### Adjusting biaxial strain in the (0001) plane to reach a target strain normal to the plane in Mn2TeSe (P-6m2)

For Mn2TeSe (P-6m2), the question is which biaxial strain in the (0001) plane gives a strain normal to the plane of −1.5 %, with a tolerance of 0.2 %. The runs use PBE in GPAW. Calculations are available only at -2.4, -1.2, +1.2 and +2.4 %.

The search begins at −1.2 %, which gives 0.9 %. The value found up to this point is too high. A crystal that is stretched in a plane usually gets thinner across it, so the search moves to +1.2 %, where the result is −0.9 %.

The last two runs, joined by a straight line, point to about +2.0 %. The nearest setting on offer is +2.4 %. It gives −1.9 %. Neither +1.2 % nor +2.4 % gives a result within the tolerance, even though they are neighbours and the target of −1.5 % lies between their results. The closer one is +2.4 %, at −1.9 %. A straight-line estimate puts the target at about +1.9 %.